## Finding the biaxial strain in the (100) plane that gives MgZn4O5 (I-4m2) a chosen density

For MgZn4O5 (I-4m2), the density should reach 5.136 g/cm³, give or take 0.010 g/cm³. The setting varied is the biaxial strain in the (100) plane, and each run uses SevenNet-0 in SevenNet 0.13.0. Runs are available only at the following settings: -4.5, -3, -1.5 and 0 %.

Starting at −1.5 %, the calculation gives 4.979 g/cm³. At this point the value is too low. We know that stretching a crystal usually lowers its density. Following that, the next choice is −4.5 %, and the result is 5.140 g/cm³. This result is close enough to the target of 5.136 g/cm³, and the search stops after two runs.